Which of the 14 phosphorus-doped crystals reaches a substitution energy of 6.1 eV, within 0.2 eV? We answer this by calculating candidates one at a time with PBEsol in the unnamed code.

Below are the values of change in volume per atom for all candidates, as obtained in earlier calculations.

```
candidate    crystal structure                     defect  change in volume (%)
Si3Ge                     P2/m  P-doped, cell of 32 atoms                -0.701
La5YO9                      Cm  P-doped, cell of 30 atoms                 7.185
BaBiO3                     R-3  P-doped, cell of 30 atoms                 3.425
TiNbS4                    Cmmm  P-doped, cell of 24 atoms                 0.271
Zn5TeSe2S2                Imm2  P-doped, cell of 30 atoms                -0.919
AlAgO2                  Pna2_1  P-doped, cell of 32 atoms                 3.539
AlGa7N8                     Cm  P-doped, cell of 48 atoms                 2.633
Ni2SeS                   P-6m2  P-doped, cell of 36 atoms                -0.123
LuVO4                 I4_1/amd  P-doped, cell of 36 atoms                 3.026
Sn2Pb5Se3S4                 C2  P-doped, cell of 28 atoms                -0.666
Nb2FePtSn2               I-42d  P-doped, cell of 24 atoms                -1.925
ZrB2                    P6/mmm  P-doped, cell of 24 atoms                 2.624
Ba2CuHgS4               P4/mmm  P-doped, cell of 32 atoms                -1.592
V2O5                      Pmmn  P-doped, cell of 28 atoms                 1.468
```

Among phosphorus-doped crystals, a larger change in volume per atom has mostly gone together with a higher substitution energy in earlier results. That trend helps decide which candidate to try next.

The search begins with P-doped AlAgO2, with a substitution energy of 4.4 eV.

Since the value is too low, we picked P-doped La5YO9, which has a larger change in volume per atom of 7.185 %. The result is 6.1 eV.

With this value inside the tolerance, the search is complete and this crystal is the answer.